We search 14 crystals of two elements for one with an electronic permittivity of 9.205, allowing 0.300 either way. Each candidate is calculated on its own, with PBE+D3 in Quantum ESPRESSO. A different method, PBEsol, was used earlier to relax the crystal structures.

From earlier calculations we already know the band gap of each candidate. Here they are:

\begin{tabular}{lr}
\hline
candidate & band gap (eV) \\
\hline
SiC (zinc blende) & 1.370 \\
MgO (wurtzite) & 3.518 \\
BN (wurtzite) & 5.256 \\
Mg3P2 (P-3m1) & 1.201 \\
Si3N4 (P6\_3/m) & 4.320 \\
RbCl (rock salt) & 5.057 \\
AgCl (rock salt) & 0.902 \\
BP (wurtzite) & 1.000 \\
Si3N4 (Fd-3m) & 3.409 \\
BAs (wurtzite) & 1.141 \\
KCl (rock salt) & 5.266 \\
LuF3 (P-3m1) & 7.764 \\
SiO2 (rutile) & 5.415 \\
GaN (wurtzite) & 1.964 \\
\hline
\end{tabular}

To choose well, we use what earlier results show for crystals of two elements, namely that a larger band gap mostly comes with a lower electronic permittivity. We begin with BAs, and the result is 9.544. Too high. So we look for a larger band gap and choose Mg3P2, at 1.201 eV. Its result is 9.165. This is the one we were after, with the target of 9.205 met, and the search ends after two runs.